Searching films that contain indium for a target ionisation energy

Among 9 films that contain indium, we look for one with an ionisation energy of 5.284 eV ± 0.040 eV. Candidates are calculated one by one with PBEsol in Quantum ESPRESSO 7.5. Each candidate's band gap is already available from earlier calculations, as shown here.

```
candidate         crystal structure    film  band gap (eV)
AlIn2As3(11-20)                P3m1   4.2 Å           1.62
Y2ScInN4(11-20)                R-3m   8.4 Å           0.58
In5Sb3AsP(11-20)                R3m   6.7 Å           0.28
In2PN(11-20)                    R3m   3.8 Å           1.48
AlInP2(11-20)                   R3m   4.0 Å           1.96
AlIn4AsP4(11-20)                R3m   4.1 Å           1.76
Ga2InP3(010)                   Imm2  17.7 Å           0.78
AlIn2Cu3O6(100)                C2/m  21.1 Å           0.21
Al2In3P5(11-20)                 R3m   4.0 Å           1.89
```

Among films that contain indium, a larger band gap has mostly gone with a higher ionisation energy in earlier results, and the search uses this.

Y2ScInN4(11-20) is calculated first and gives 3.430 eV. The value is too low. Moving to a larger band gap, we take AlInP2(11-20), whose band gap is 1.96 eV, and obtain 5.741 eV. A straight line through the two latest results reaches the target at a band gap near 1.69 eV. AlIn2As3(11-20) has the closest band gap of the remaining crystals, 1.62 eV, and yields 5.293 eV. That matches the target of 5.284 eV, and the search among the crystals stops here.